Search of crystals with the half-Heusler structure by lattice parameter a

Task: among 10 crystals with the half-Heusler structure, find one with a lattice parameter a of 6.84 Å, within 0.03 Å. Each candidate is calculated in turn with PBEsol in GPAW. For every candidate, the mean atomic mass is already available:

```
candidate  mean atomic mass (u)
ZnInGe                     84.3
CdHgSb                    144.9
TiNiSn                     75.1
KNaO                       26.0
VRuSi                      60.0
TiPdSn                     91.0
TiPtSn                    120.6
InNiSn                     97.4
TiPtSi                     90.3
VFeP                       45.9
```

Earlier results for crystals with the half-Heusler structure help here. In these, the lattice parameter a is mostly larger when the mean atomic mass is higher. We begin with VRuSi and get 5.67 Å. The result is below the target. We pick a crystal with a higher mean atomic mass. This is CdHgSb, at 144.9 u. It gives 6.83 Å. So this is the crystal we wanted. It meets 6.84 Å.